We look for an elastic constant C11 of 79.1 GPa, within 7.0 GPa, among 10 crystals of space group I-42m that contain arsenic. Each candidate is calculated in turn with PET-OMat-S in UPET.

Earlier calculations give the following values of formation energy for the candidates.

\begin{tabular}{lr}
\hline
candidate & formation energy (eV/atom) \\
\hline
B4AsP3 & -0.3114 \\
Al4As3P & -0.5151 \\
AlFe6AsN2 & -0.1798 \\
In4As3P & -0.2304 \\
Ga2CdSiAs4 & -0.2130 \\
In2CdSiAs4 & -0.1693 \\
In2CdSnAs4 & -0.1782 \\
BeAl2SiAs4 & -0.3244 \\
Ag3AsSe4 & -0.0771 \\
Al2GaAsN4 & -0.4850 \\
\hline
\end{tabular}

In previous results for crystals of space group I-42m that contain arsenic, the elastic constant C11 is mostly lower when the formation energy is higher. That trend guides which candidate to try.

We start with B4AsP3. Its elastic constant C11 comes out as 296.2 GPa. Above the target. Next is Ag3AsSe4, with a formation energy of −0.0771 eV/atom, which is higher. The calculation gives 54.3 GPa. Since the value lies below the target, we take In2CdSiAs4, whose formation energy is lower at −0.1693 eV/atom. Its result is 79.4 GPa. So this crystal meets the target 79.1 GPa, and no further candidates need to be checked.